This section determines the biaxial strain in the (10-10) plane that brings the density of TiVO3 (R3c) to 4.837 g/cm³, to within 0.009 g/cm³, using r2SCAN as implemented in VASP 6.6.1. Calculations are available only at the settings -2, -1, 0, +1 and +2 %.

A first calculation at 0 % gives a value of 4.745 g/cm³. At this stage the value was too low. It is known that stretching a crystal usually lowers its density. The search therefore turned to -2 %, and the result was 4.840 g/cm³. This meets the target of 4.837 g/cm³ within the tolerance, and the search concludes after two runs.